## Worked example: tuning the in-plane stress of AgHgAsS3 (Cc) through the biaxial strain in the (010) plane

The task in this exercise is to find the biaxial strain in the (010) plane that brings the in-plane stress of AgHgAsS3 (Cc) to 0.236 GPa, to within 0.050 GPa, using SevenNet-0 as implemented in SevenNet. Calculations are available only at the following settings: -1.6, -0.8, +0.8 and +1.6 %.

At -0.8 %, the first result is -0.257 GPa. So far the result is too low. We know that more stretching needs more tensile stress. Following that, the next run uses +1.6 % and yields 0.495 GPa. Drawing a straight line through the last two points gives an estimate of about +0.77 %. We run the nearest setting, +0.8 %, and get 0.250 GPa. This is within the tolerance, so the search ends.